I wanted to find the share of Ga replaced by In at which GaTe (single layer) had a mean nearest-neighbour distance of 2.55 Å, to within 0.01 Å, and ran PBEsol calculations in GPAW to find it. I was limited to runs at 0, 33.3, 50, 83.3 and 100 %, so no intermediate settings were tried.

The first run, at 100 %, gave 2.80 Å.
The result from the first run, made at an end setting, was too high. Because no setting existed past that end, the search could only continue in one direction, and 50 % gave 2.63 Å.
A linear estimate from the previous two points gave about 26 %. I ran the nearest available setting, 33.3 %, which gave 2.60 Å.
Drawing a straight line through the last two results put the target at roughly 5 %, so I ran the closest available setting, 0 %. It gave 2.55 Å.
Since that was close enough to 2.55 Å, no further runs were needed.